Looking for a density of 1.9 g/cm³ within 0.2 g/cm³ among 8 crystals that contain silicon, calculating one candidate at a time with PBE in the unnamed code. Known mean atomic mass values for the candidates:

```
candidate  structure  mean atomic mass (u)
Ni3PtSi4        P4mm                    60
AlSi2N          P3m1                    24
Co5RuSi6      P4/mmm                    47
Zr2Si          F-43m                    70
Li3Si2N         R-3m                    15
SiO2            Pbcn                    20
Si4B5F          P4mm                    19
ZrRuSi4       P6/mmm                    51
```

The choice is guided by earlier results for crystals that contain silicon, where a higher mean atomic mass mostly came with a higher density. The first run is AlSi2N, giving 2.6 g/cm³. Since the value exceeds the target, the next candidate is Si4B5F, whose mean atomic mass is lower at 19 u. Its result is 1.9 g/cm³. That matches 1.9 g/cm³ within the tolerance, so this is our crystal.